Problem: find one of 12 crystals of the CsCl type with a maximum zone-centre phonon frequency without LO shift of 94.0 cm⁻¹, allowing 7.0 cm⁻¹. Calculations use SCAN in VASP 6.6.1, one candidate at a time.

The table lists the known mean atomic mass of every candidate.

```
candidate  mean atomic mass (u)
IrSi                        110
NbRu                         97
NiSi                         43
SrCd                        100
NbV                          72
CoSi                         44
AlRu                         64
SrHg                        144
TaNb                        137
BaCd                        125
HfRu                        140
SrTl                        146
```

In earlier results for crystals of the CsCl type, crystals with a higher mean atomic mass mostly have a lower maximum zone-centre phonon frequency without LO shift. This rule, which applies to crystals of the CsCl type, directs the search.

1. For TaNb, the first candidate, the calculation gives 188.1 cm⁻¹.
2. The result exceeds the target. We therefore choose SrTl, whose mean atomic mass is higher (146 u), and obtain 83.0 cm⁻¹.
3. From the last two results, a linear estimate gives a mean atomic mass of roughly 145 u. Among the candidates left, SrHg is nearest with 144 u. The result is 94.6 cm⁻¹.

This crystal is the one sought, and the search ends.